Search for the pressure that brings the lattice parameter c of ZrTiTa2Si4 (Pmmm) to 7.5383 Å, within 0.0020 Å, using PBEsol calculations in SIESTA. The available settings are 0, 1.5, 3, 4.5 and 6 GPa. No runs are possible between or beyond them.

First run at 4.5 GPa: 7.4993 Å. 1.5 GPa next, because the value is too low and pressure usually shortens the lattice parameters. Result: 7.5233 Å.

The last two runs, joined by a straight line, meet the target at roughly -0.4 GPa. Using 0 GPa, the nearest available, gives 7.5370 Å. This is close enough to 7.5383 Å, so the search ends here, after three runs.